Which biaxial strain in the (001) plane gives PdPtSi2 (P2_1/m) the density we want

The question is at which biaxial strain in the (001) plane the density of PdPtSi2 (P2_1/m) reaches 10.394 g/cm³, within 0.020 g/cm³. I answer it with PBEsol calculations in VASP 6.6.1. Keep in mind that the setup allows -3, -2, -1 and 0 % and nothing else.

I start at 0 % and get 10.083 g/cm³. At this point the result is too low, and stretching a crystal usually lowers its density. That points to −1 %, and the run there gives 10.185 g/cm³. Drawing a straight line through the last two results, I expect the target near −3.0 %. I run the nearest available setting, −3 %, and get 10.389 g/cm³. That result is close enough to 10.394 g/cm³, and the search ends after three runs.

The table below lists all the runs I describe above, in the order I ran them.

```
strain (%)  density (g/cm³)
0                    10.083
−1                   10.185
−3                   10.389
```